**Which of the crystals of two elements has the required electronic permittivity**

The task is to find which of 8 crystals of two elements has an electronic permittivity of 8.17, within 0.20. The electronic permittivity is computed with PBE+D2 in Quantum ESPRESSO 7.5, one candidate at a time. Before these calculations, all structures had been relaxed with PBEsol. For each candidate we already have the band gap from previous calculations, as listed here:

```
candidate           band gap (eV)
LiCl (rock salt)            6.564
CaF2 (fluorite)             7.408
AlP (wurtzite)              1.938
ZnS (zinc blende)           2.219
SiO2 (rutile)               5.415
AlAs (wurtzite)             1.706
ZnTe (zinc blende)          1.315
AlN (wurtzite)              4.164
```

For crystals of two elements, previous results indicate that the electronic permittivity mostly falls as the band gap rises: a larger band gap tends to mean a lower electronic permittivity. The choice of candidate follows this trend. The calculation for ZnS, our first candidate, returns 5.97. Since the value is too low, the next choice is AlAs, whose band gap of 1.706 eV is smaller. It yields 9.37. A straight line through the last two results suggests a band gap near 1.887 eV. AlP, at 1.938 eV, is the nearest remaining candidate and yields 8.19. This is close enough to the target, and the search among the candidates ends here after three runs.